Finding the biaxial strain in the (0001) plane that gives WMoSe2S2 (P3m1) a chosen volume per atom

Task: find the biaxial strain in the (0001) plane that gives WMoSe2S2 (P3m1) a volume per atom of 18.6 Å³, within 0.1 Å³. The answer comes from GFN1-xTB calculations done in tblite. Runs can only be done at 0, +1, +2 and +3 %.

The search starts at 0 %. The result is 18.3 Å³.

So far the result is too low. It is known that stretching a crystal usually gives it more volume. This points to +1 % as the next setting, which gives 18.6 Å³.

This is within the tolerance. The search is complete.